# Finding a match for a specified band gap among crystals of space group Pm

To find a crystal among 8 crystals of space group Pm whose band gap equals 1.20 eV within 0.04 eV, we calculated the band gap candidate by candidate using HSE03 in the unnamed plane-wave code. The structures entering the calculations were taken from an earlier relaxation with PBE.

The mean atomic mass of each candidate is already known and is listed in the following table.

```
candidate      mean atomic mass (u)
BaCdSeO                          86
BaZnSeO                          74
Hg5PbS6                         117
Ba4Zn3CdSe4O4                    77
Ba2ZnCdSe2O2                     80
Al7Ga2InP10                      38
CdHg5S6                         109
AlGaIn3P5                        60
```

Among crystals of space group Pm, earlier results indicate that a higher mean atomic mass is mostly accompanied by a smaller band gap. This relation was used to select the next candidate. The search started with Ba4Zn3CdSe4O4, whose band gap comes out as 1.34 eV. This is above the target, so we turned to a crystal with a higher mean atomic mass, namely Ba2ZnCdSe2O2 (80 u), which gives 1.20 eV. The crystal thus meets the target of 1.20 eV within the tolerance and is the one the search was aimed at.